Finding the share of Ge replaced by Si that gives KNaGeAs2 (C2) the mean nearest-neighbour distance we want

We want the share of Ge replaced by Si at which the mean nearest-neighbour distance of KNaGeAs2 (C2) reaches 2.7487 Å, within 0.0010 Å, and we find it with PBE calculations in VASP 6.6.1. Here the calculations cover 0, 25, 50, 75 and 100 % and no other settings.

At 100 %, our first calculation gives 2.7458 Å. Starting at an end of the range, we get a value that is too low. That leaves one direction to search in. 50 % comes next and gives 2.7549 Å. We take a linear estimate through the last two runs: about 84 %. The nearest available setting, 75 %, gives 2.7509 Å. Between 75 % and 100 % there is no other setting, and the target of 2.7487 Å lies between their results. Neither is within the tolerance, so we report the closer one, 75 %, with 2.7509 Å. Linear interpolation puts the target at about 86 %.